Target volume per atom: candidates among crystals that contain indium

The task is to find a volume per atom of 16.70 Å³, within 0.70 Å³, among 15 crystals that contain indium. Candidates are calculated one at a time using PET-OMat-S in UPET 0.3.1.

The known mean atomic mass of all candidates is listed in the following table.

```
candidate          mean atomic mass (u)
In2Ni (CdI2 type)                    96
InNi2Ag (Heusler)                    85
In2Pt (I4/mcm)                      142
ScAl2In2N5 (R3m)                     40
In2BP3 (I-4m2)                       56
GaInP2 (R3m)                         62
YAlInN3 (Imm2)                       45
ScInN2 (Pmmn)                        47
In4SbP3 (Cm)                         84
Al3InB2P6 (Cm)                       34
Sr2NdIn (Heusler)                   109
Li4In2CoAg (R3m)                     53
In2Au2PdSb (R3m)                    142
Sc2GaIn2N5 (C2/m)                    46
MnIn2Ni (P4/mmm)                     86
```

For crystals that contain indium, earlier results link a higher mean atomic mass to a larger volume per atom in most cases. Candidates are picked with this in mind.

The calculation for ScAl2In2N5, the first candidate, yields a volume per atom of 13.56 Å³.

The result falls short of the target. We move to a higher mean atomic mass and take In2BP3 (56 u), which yields 20.69 Å³.

From the last two results, a linear estimate points to a mean atomic mass of roughly 47 u. Among those left, ScInN2 is closest with 47 u. It returns 12.28 Å³.

A straight line through the last two results puts the target at a mean atomic mass of about 52 u. Of the remaining candidates, Li4In2CoAg comes nearest (53 u), and it gives 16.32 Å³.

The result is close enough to 16.70 Å³, and this crystal completes the search.